Tuning the minimum direct gap of Cd4PbSe5 (Imm2) by biaxial strain in the (010) plane

The aim was to find the biaxial strain in the (010) plane at which Cd4PbSe5 (Imm2) attained a minimum direct gap of 1.34 eV within 0.01 eV. Calculations were performed with PBE in VASP. Only the settings -0.75, 0, +0.75 and +1.5 % were available for the calculations.

The first run, at 0 %, gave 1.38 eV.

The value so far was too high, so a second calculation was performed at +0.75 % to determine the direction. This gave 1.34 eV.

This met the target of 1.34 eV within the tolerance, completing the search after two runs.